The goal is to find, among 15 films that contain manganese, one with a net spin moment per atom of 1.286 μB ± 0.050 μB. Each candidate is calculated with LDA in VASP. The mean nearest-neighbour distance of each candidate is known from earlier calculations:

| candidate | crystal structure | film | mean nearest-neighbour distance (Å) |
|---|---|---|---|
| MnRh(110) | CsCl type | 16.7 Å | 2.523 |
| MnCo2Si(110) | Heusler | 3.9 Å | 2.325 |
| MnTe(11-20) | NiAs type | 8.1 Å | 2.560 |
| MnZn2Ni(110) | P4/mmm | 3.7 Å | 2.422 |
| MnNiP(010) | Pnma | 5.2 Å | 2.215 |
| MnSiSb2(11-20) | P3m1 | 5.9 Å | 2.402 |
| Mn5Ga3Sn2(110) | – | 9 Å, Sn at the surface | 2.542 |
| MnSi(001) | P2_13 | 6.7 Å | 2.303 |
| Mn5Al2Ga3(110) | – | 9 Å, Al at the surface | 2.525 |
| MnIr(110) | P4/mmm | 3.7 Å | 2.567 |
| MnSe(001) | – | 10 Å, Mn at the surface | 2.482 |
| MnGa(110) | – | 9 Å, Ga at the surface | 2.530 |
| MnNi2Cu(001) | – | 8 Å, Mn at the surface | 2.378 |
| MnAl2Ni(110) | P4/mmm | 7.8 Å | 2.424 |
| Mn5Ga3Pt2(110) | – | 9 Å, Pt at the surface | 2.548 |

Previous results for films that contain manganese show mean nearest-neighbour distance and net spin moment per atom rising together in most cases, with a larger mean nearest-neighbour distance usually paired with a larger net spin moment per atom. This guides the selection. For MnSiSb2(11-20), the first candidate, the calculated net spin moment per atom is 0.240 μB. Below the target, so the search turns to a larger mean nearest-neighbour distance. MnIr(110), at 2.567 Å, yields 1.538 μB. A straight line through the last two results puts the target at a mean nearest-neighbour distance of about 2.535 Å. Of the remaining candidates, MnGa(110) comes nearest (2.530 Å) and gives 1.141 μB. A linear estimate from the last two results points to a mean nearest-neighbour distance near 2.544 Å. The closest remaining candidate is Mn5Ga3Sn2(110), at 2.542 Å, with a result of 1.185 μB. That is too low, so a crystal with a larger mean nearest-neighbour distance comes next: MnTe(11-20), with a mean nearest-neighbour distance of 2.560 Å. It gives 1.296 μB. This is the crystal the search was looking for.